Our candidates are 15 crystals of space group P3m1 that contain arsenic. The goal is a density of 5.721 g/cm³, within 0.060 g/cm³. Each calculation uses LDA in VASP 6.6.1 and covers one crystal.

The mean atomic mass is already known for every candidate. Here it is:

| candidate | mean atomic mass (u) |
|---|---|
| In2AsP | 84 |
| GaIn2SbAs2 | 95 |
| AlSb2As3 | 83 |
| In6Sb5As | 114 |
| TaWMo3As5 | 103 |
| Ga8As7P | 70 |
| Al3Ga5As5N3 | 53 |
| AlGaInAs3 | 73 |
| In6As5P | 91 |
| Al2AsP | 40 |
| ScAl2InAs4 | 64 |
| Ga5InAs3P3 | 65 |
| In3As2P | 88 |
| Ga2AsP | 61 |
| Al3Ga5Sb4AsN3 | 65 |

Earlier results for crystals of space group P3m1 that contain arsenic show that those with a higher mean atomic mass mostly have a higher density. We use this to guide the choice.

First candidate: Ga2AsP. Its density is 4.892 g/cm³. Too low. The next candidate should have a higher mean atomic mass. We choose Ga8As7P, whose mean atomic mass is 70 u, and get 5.312 g/cm³. Using a straight line through the last two results, we aim for a mean atomic mass near 79 u. The best match left is AlSb2As3, at 83 u. It gives 4.898 g/cm³. AlSb2As3 moved us away from the target. The mean atomic mass alone does not decide the result. The search continues. We are below the target. So we look for a higher mean atomic mass. GaIn2SbAs2, at 95 u, gives 5.712 g/cm³. That is close enough to 5.721 g/cm³. This crystal is the one we wanted.